The goal is a volume per atom of 12.6 Å³ for ScN (rock salt), give or take 0.1 Å³. The question is what share of N replaced by C gets there. We use r2SCAN+D3(BJ) calculations in the unnamed plane-wave code to find out. Runs were possible at a fixed set of settings only. These were 0, 25, 50, 75 and 100 %.

We start at 50 %. The result is 11.9 Å³. This falls short of the target. A single run cannot show the trend, so we test 75 %. It gives 12.3 Å³. Fitting a straight line to the last two runs gives about 94 %. So the next run is at 100 %. It gives 12.6 Å³. The target is reached, and the search ends after three runs.